Finding the biaxial strain in the (0001) plane at which NbWTe2Se2 (P3m1) reaches the wanted density

At what biaxial strain in the (0001) plane does NbWTe2Se2 (P3m1) reach a density of 8.64 g/cm³, to within 0.02 g/cm³? I run PBE+D3(BJ) calculations in GPAW to answer that. The available runs cover -3, -2, -1 and 0 %, with nothing in between.

I start at −2 % and get 8.77 g/cm³.

So far the value comes out too high. I choose −1 % next because stretching a crystal usually lowers its density, and it gives 8.64 g/cm³. This lies within the tolerance, so I stop the search.